**Matching a desired band gap within a set of crystals that contain sulfur**

Which of 8 crystals that contain sulfur has a band gap of 2.454 eV, within 0.080 eV? We answer this by calculating candidates one by one with r2SCAN+D3(BJ) in VASP. The geometries used here come from an earlier relaxation with PBEsol. The mean atomic mass of each candidate is already known and is listed below.

```
candidate,mean atomic mass (u)
MgZn2SeS2 (I-4m2),50
GaAgSeS (I2_12_12_1),72
GaCdSbS4 (I-4),62
Zn5SeS4 (Cm),53
Al2GaInSe2S4 (Pm),52
MgS (rock salt),28
NaBiS2 (R-3m),74
NaGaS2 (I-42d),39
```

The choice is guided by a trend seen in earlier results for crystals that contain sulfur: a higher mean atomic mass mostly comes with a smaller band gap.

1. For MgS, the first candidate, the result is 3.463 eV.
2. Being above the target, this points to a higher mean atomic mass, so we try MgZn2SeS2 at 50 u. It yields 2.623 eV.
3. A linear estimate from the last two results suggests a mean atomic mass near 54 u. The closest remaining candidate is Zn5SeS4, at 53 u, which yields 2.501 eV.

It matches the target of 2.454 eV, and the search stops with this crystal.